Aim: the biaxial strain in the (001) plane that brings the band gap of Zn2CdO3 (Cmc2_1) to 0.188 eV, within 0.005 eV. Method: PBE in VASP. The set of settings I can compute is fixed to -2, -1, 0, +1 and +2 %, and no other setting can be checked.

The first run, at 0 %, gives 0.222 eV. With the value above the target and only one run done, I probe at −1 %. The result is 0.200 eV.

A straight line through the last two runs reaches the target at about −1.5 %. The nearest available setting is −2 %, which gives 0.174 eV. No available setting meets the tolerance. The target of 0.188 eV lies between the results for −2 % and −1 %, which are neighbouring settings, but neither result is close enough. The closer of the two is −1 %, at 0.200 eV. A straight line between the two results reaches 0.188 eV at about −1.5 %.